Task: find the biaxial strain in the (001) plane at which KMgF3 (cubic perovskite) has a band gap of 7.702 eV, give or take 0.020 eV. Each run uses MS2 in GPAW. We can only run the calculations at -1.6, -0.8, 0, +0.8 and +1.6 %.

To begin, we take −0.8 %. This yields 7.916 eV. That is too high. A second point is needed to see the trend. At −1.6 % the value is 7.998 eV. From the last two runs, a linear estimate gives roughly +1.29 %. The closest setting we can use is +1.6 %. There the value is 7.645 eV. A linear estimate from the last two points puts the target near +1.08 %. We run at +0.8 %, the closest setting on offer, and get 7.738 eV. The search ends without a match. Results for the neighbouring settings +0.8 % and +1.6 % bracket 7.702 eV, but neither is close enough. We keep +0.8 %, which gives 7.738 eV. A straight line between them meets the target near +1.11 %.